Search for the share of Se replaced by Te that brings the lattice parameter a of ReMo3Se3S5 (Pm) to 5.6093 Å, within 0.0070 Å. The values are calculated with rev-vdW-DF2 in VASP. The set of possible settings is fixed. It consists of 0, 33.3, 66.7 and 100 %.

A first calculation at 0 % yields 5.5606 Å.

A value that is too low at an end setting leaves one direction open. The search takes that direction. 33.3 % gives 5.6056 Å. This lies within the tolerance. The search ends.